The aim is to find, among 10 crystals that contain zirconium, a crystal whose formation energy is within 0.10 eV/atom of −0.42 eV/atom. Each candidate is calculated in turn with r2SCAN in VASP.

Previously calculated mean nearest-neighbour distances of the candidates are given in the table below.

```
candidate          mean nearest-neighbour distance (Å)
ZrMo2N3 (Immm)                                  2.1486
ZrHf2NbO8 (P2)                                  2.0456
ZrHf2SnS8 (I-42m)                               2.4798
ZrHfO4 (I-4m2)                                  2.0622
ZrHf5CN5 (Cm)                                   2.2452
ZrMoSi4 (P2)                                    2.5645
ZrZn3 (I4/mmm)                                  2.7531
Sr2ZrTiO6 (I4/m)                                2.1110
Zr2NbAlO8 (I-4)                                 1.8921
SrZrO3 (P4/mbm)                                 2.2010
```

Previous results for crystals that contain zirconium link a larger mean nearest-neighbour distance mostly to a higher formation energy, and the choice is based on this.

1. The search begins with Zr2NbAlO8, with a formation energy of −3.44 eV/atom.
2. Too low. The next candidate has a larger mean nearest-neighbour distance: ZrHf2SnS8, at 2.4798 Å, gives −1.30 eV/atom.
3. A linear estimate from the last two results places the target at a mean nearest-neighbour distance of about 2.7215 Å. The closest remaining candidate is ZrZn3, at 2.7531 Å, which gives −0.24 eV/atom.
4. A smaller mean nearest-neighbour distance should lower the result, so ZrMoSi4 (2.5645 Å) is calculated next, giving −0.43 eV/atom.

ZrMoSi4 gives −0.43 eV/atom, which meets the target of −0.42 eV/atom after four runs.